The density of MgSiN2 (I-42d) should come to 3.27 g/cm³, within 0.01 g/cm³. Calculations in VASP with LAK show at which pressure this happens. Runs are possible only at 0, 2.5, 5 and 7.5 GPa.

Starting at 0 GPa, the calculation returns 3.15 g/cm³. Because pressure raises the density, a value that is too low calls for a step toward 5 GPa. That run yields 3.23 g/cm³. The linear estimate from the last two runs is about 7.5 GPa. We run at 7.5 GPa, the closest available setting, and get 3.27 g/cm³. That is within the tolerance. The search ends after three runs.

All runs described above appear here in the order of their execution.

```
pressure (GPa),density (g/cm³)
0,3.15
5,3.23
7.5,3.27
```